The question here is at which pressure the lattice parameter a of V3Ag (Cu3Au type) reaches 3.867 Å, to within 0.003 Å. We answer it with PET-MAD-S 1.6 calculations in UPET. The calculations can only be run at the following settings: 0, 2.5, 5 and 7.5 GPa.

Our first calculation is at 7.5 GPa. The result is 3.810 Å.

The result so far is too low. Since pressure usually shortens the lattice parameters, the next setting should lie on the side that corrects this, so we ran 5 GPa, which gave 3.829 Å.

Assuming the result changes linearly through the last two runs, the target lies at about 0.0 GPa. Using the nearest possible setting, 0 GPa, we obtain 3.867 Å.

The value is within the tolerance, which completes the search after three runs.